Calculations with RPBE, run in VASP, were used to find the biaxial strain in its plane that brings the electron affinity of NiRuCl6 (single layer) to 5.711 eV, allowing a deviation of 0.004 eV. All structures were first relaxed with PBEsol, and the properties were then calculated on those geometries. For this question the available runs cover -1, -0.5, 0, +0.5 and +1 % only.

The opening run is made at 0 % and comes out at 5.751 eV. The value lies above the target. With only one point it is unclear in which direction to move, so the next run is at -1 %. It gives 5.709 eV. The value is close enough to the target of 5.711 eV, which ends the search after two runs.